The question is which of 11 crystals that contain aluminium has a mean nearest-neighbour distance of 2.418 Å, within 0.004 Å. We calculate the mean nearest-neighbour distance one candidate at a time with GFN1-xTB in tblite.

We already have the mean atomic mass for all candidates, as shown in the table.

| candidate | mean atomic mass (u) |
|---|---|
| Al7Ga2InP10 (Pm) | 38 |
| Al2Ga3As5 (Cm) | 64 |
| Al3InAs2P2 (I2_12_12_1) | 51 |
| AlGa2In3As6 (P3m1) | 80 |
| Al2Ga4As3P3 (C2) | 54 |
| AlGa3SbAs2P (Pm) | 67 |
| Al2AsP (P3m1) | 40 |
| Al3BP4 (P-43m) | 27 |
| GaAlP2 (Ima2) | 40 |
| Al4Ga3As5P2 (Cm) | 54 |
| AlGaIn4As2P4 (C222) | 69 |

Among crystals that contain aluminium, those with a higher mean atomic mass mostly have a larger mean nearest-neighbour distance as well, judging by earlier results. That shapes which candidate we try.

1. Our first run is on AlGa3SbAs2P, which gives 2.458 Å.
2. That is too high, so we move to a crystal with a lower mean atomic mass: Al2Ga4As3P3, at 54 u. It gives 2.420 Å.

That matches the target of 2.418 Å, and the search ends with this crystal.